# A target density among crystals of two elements

This brief searches 16 crystals of two elements for a density of 13.703 g/cm³ within 0.500 g/cm³. Candidates are calculated one by one with r2SCAN in VASP.

Known values of mean atomic mass for all candidates are as follows.

```
candidate             mean atomic mass (u)
Al2Pb (antifluorite)                 87.05
ZnAg3 (Cu3Au type)                   97.25
SiO2 (I-4m2)                         20.03
YZr (WC type)                        90.06
Cd7Sb (P4/mmm)                      113.58
ZrSi (Pnma)                          59.65
InAu2 (P6_3/mmc)                    169.59
Hf3O (R-3c)                         137.87
AgSe3 (Im-3m)                        86.20
ZnO (P4_2/mnm)                       40.69
TiS2 (I4_1/amd)                      37.33
PtSi (Pmmn)                         111.58
Pt2Ge (P6_3/mmc)                    154.26
InCl3 (R-3c)                         55.29
TaCl4 (P4/mcc)                       64.55
VP2 (P6/mmm)                         37.63
```

In crystals of two elements, as earlier results show, a higher density mostly accompanies a higher mean atomic mass. The search uses this as a guide.

1. First comes TaCl4. Its density is 3.635 g/cm³.
2. As the value is below the target, InAu2 is chosen next for its higher mean atomic mass of 169.59 u. It yields 14.752 g/cm³.
3. A straight line through the last two results puts the target at a mean atomic mass of about 159.68 u. Of those left, Pt2Ge comes nearest (154.26 u) and gives 16.307 g/cm³.
4. The result for Pt2Ge moved away from the target, against the rule of thumb, so the mean atomic mass is not all that counts. The search continues. As the value is above the target, Cd7Sb is chosen next for its lower mean atomic mass of 113.58 u. It yields 8.231 g/cm³.
5. The straight line through the two latest results meets the target at a mean atomic mass near 141.14 u. The next candidate, Hf3O (137.87 u), returns 13.474 g/cm³.

The search ends with this crystal, which meets the target after five runs.